### A crystal with a set effective electron mass, chosen from crystals that contain tin

The effective electron mass of 9 crystals that contain tin is calculated one by one with PBE in CP2K until one comes within 0.02 mₑ of 0.30 mₑ. Structural relaxation had been done earlier, with r2SCAN.

The following table lists the band gap of each candidate, taken from earlier calculations.

\begin{tabular}{lrr}
\hline
candidate & structure & band gap (eV) \\
\hline
Mg2GeSnO6 & R3 & 3.3 \\
BaSr2Sn4PbO12 & I4/mmm & 1.2 \\
Cs2SnCl6 & Fm-3m & 2.7 \\
Ge2SnO6 & C222 & 2.7 \\
Ba4Sn5PbO15 & P4/mmm & 0.7 \\
Zn2GeSnO6 & C2/m & 1.5 \\
SiGeSnO6 & Cc & 2.8 \\
WSnO5 & I4mm & 2.1 \\
ZrSi2Ge4SnO16 & Cm & 2.0 \\
\hline
\end{tabular}

For crystals that contain tin, earlier results indicate that the band gap and the effective electron mass tend to rise together: a larger band gap mostly means a larger effective electron mass. The choice of candidates follows this.

1. The search starts with Cs2SnCl6, which gives an effective electron mass of 0.60 mₑ.
2. The result lies above the target. The next candidate therefore has a smaller band gap: ZrSi2Ge4SnO16, at 2.0 eV, which gives 0.31 mₑ.

This is the crystal sought, since its result meets the target of 0.30 mₑ.